# Finding the share of Mg replaced by Li that sets the maximum zone-centre vibration frequency of MgAg (CsCl type)

The target is a maximum zone-centre vibration frequency of 363 cm⁻¹ for MgAg (CsCl type), within 5 cm⁻¹. The setting to vary is the share of Mg replaced by Li. Each run uses PET-OMAD-S in UPET. The choice of setting is limited to 0, 33.3, 66.7 and 100 %.

Start at 0 %. The result is 238 cm⁻¹. The first value was too low, and it came from an end setting. Only one direction is open. The next run uses 33.3 % and gives 328 cm⁻¹. The last step helped, but more is needed. So the next run is at 66.7 %. It gives 362 cm⁻¹. This meets the target 363 cm⁻¹. No further runs are needed.

The runs are collected in the following table, in the order they were made.

| share replaced (%) | max. vibration at Γ (cm⁻¹) |
|---|---|
| 0 | 238 |
| 33.3 | 328 |
| 66.7 | 362 |